# Selection of a crystal with a given Young's modulus from crystals of four elements

A Young's modulus of 177 GPa, within 10 GPa, is looked for among 14 crystals of four elements. Candidates are calculated singly with PBE in the unnamed code.

From earlier calculations, the following values of mean nearest-neighbour distance are available for the candidates:

| candidate | mean nearest-neighbour distance (Å) |
|---|---|
| LiInTeSe (P3m1) | 2.88 |
| La2YAl3O9 (P4/mmm) | 2.04 |
| HfNb3C2N2 (P-6m2) | 2.23 |
| Zn2CdHgS4 (P3m1) | 2.41 |
| AlGaWO6 (P-42_1m) | 1.92 |
| Nb2V2WMo (C2/m) | 2.72 |
| ScGaSi2O7 (C2) | 1.71 |
| In4SbAsP2 (Amm2) | 2.64 |
| La2ScAlO6 (R3) | 2.07 |
| NiCuAgSn (F-43m) | 2.72 |
| ScZnGaO4 (Imma) | 2.03 |
| Li2Mn3CdO8 (R-3m) | 1.92 |
| Al5GaAs3P3 (P31m) | 2.41 |
| Y2Sc3In3N8 (Cmm2) | 2.28 |

Among crystals of four elements, a larger mean nearest-neighbour distance has mostly been found together with a lower Young's modulus in earlier results. The choice of the next candidate was guided by this.

1. Zn2CdHgS4 is calculated first, and its Young's modulus comes out as 59 GPa.
2. The result is below the target. ScZnGaO4, whose mean nearest-neighbour distance is smaller (2.03 Å), is calculated next, and 184 GPa is obtained.

The target of 177 GPa is met within the tolerance, so this crystal is the one that was looked for.